**Adjustment of the strain along a shortest lattice vector under uniaxial stress to reach a chosen effective electron mass for WTe2 (single layer)**

For WTe2 (single layer), we look for the strain along a shortest lattice vector under uniaxial stress giving an effective electron mass of 0.429 mₑ, accepting results within 0.007 mₑ. The calculations use PBEsol in GPAW. The workflow supports runs at the following settings only: -3, 0, +1.5 and +3 %.

At 0 %, the initial run yields 0.315 mₑ. Since the value is too low and one run gives no sense of direction, +1.5 % is tried next. The result is 0.303 mₑ. Since the result moved away from the target, -3 %, on the opposite side, is tried next and gives 0.428 mₑ. As this falls within the tolerance, the search is complete after three runs.